Calculations with PBE+U in VASP 6.6.1 are run on one candidate at a time to find which of 10 crystals of space group R3m has a formation energy of −3.121 eV/atom, within 0.030 eV/atom.

The table below gives the mean atomic mass of each candidate, which was already known before the search began.

| candidate | mean atomic mass (u) |
|---|---|
| V6CdPb2O18 | 41 |
| MgMn5O7F | 31 |
| Mg3AlFeO6 | 23 |
| RbCr11O17 | 32 |
| Nb4Co3O13 | 38 |
| NaCr11O17 | 30 |
| KCr11O17 | 30 |
| EuYMg2Ni8 | 63 |
| Li3VF7 | 19 |
| SrV6Pb2O18 | 41 |

The choice of candidates followed a trend seen in earlier results for crystals of space group R3m, where a higher mean atomic mass mostly comes with a higher formation energy.

A first calculation, for V6CdPb2O18, returns −2.125 eV/atom. To bring the value down, the search turns to Mg3AlFeO6, which has a lower mean atomic mass of 23 u. Its result is −2.795 eV/atom. Being above the target, this calls for a lower mean atomic mass. The next candidate is therefore Li3VF7, whose mean atomic mass of 19 u leads to −3.131 eV/atom. That result matches the target of −3.121 eV/atom, so this crystal is the one that was sought.